Finding the pressure that gives KLaHf2O6 (Amm2) a target lattice parameter a

We look for the pressure that brings the lattice parameter a of KLaHf2O6 (Amm2) to 8.20 Å, with a tolerance of 0.01 Å. Each run uses SevenNet-l3i5 in SevenNet. You can run the calculation only at 0, 2, 4 and 8 GPa.

You start at 4 GPa and obtain 8.25 Å. The current value is too high. From physics we know that pressure usually shortens the lattice parameters, so 8 GPa is the sensible next choice. It yields 8.20 Å. The value is within the tolerance, and the search ends after two runs.